Among 13 crystals of the NiAs type, which one has a Young's modulus of 158.90 GPa to within 20.00 GPa? I find out by calculating candidates one by one with PET-MAD-S 1.6, in UPET.

The following table collects the mean nearest-neighbour distances of the candidates, taken from earlier calculations.

\begin{tabular}{lr}
\hline
candidate & mean nearest-neighbour distance (Å) \\
\hline
AlN & 2.03 \\
AlCu & 2.57 \\
SiGe & 2.61 \\
CdTe & 3.06 \\
HfC & 2.37 \\
LuS & 2.72 \\
ThBi & 3.28 \\
InN & 2.35 \\
GeSn & 2.91 \\
TaC & 2.28 \\
NbC & 2.26 \\
InAs & 2.86 \\
ZrN & 2.29 \\
\hline
\end{tabular}

The choice is guided by a trend seen earlier for crystals of the NiAs type. Where the mean nearest-neighbour distance is larger, the Young's modulus is mostly lower.

AlN comes first and gives 452.91 GPa. That is too high, so I turn to a crystal with a larger mean nearest-neighbour distance: LuS, whose mean nearest-neighbour distance is 2.72 Å. It gives 149.90 GPa. This is the crystal I was looking for.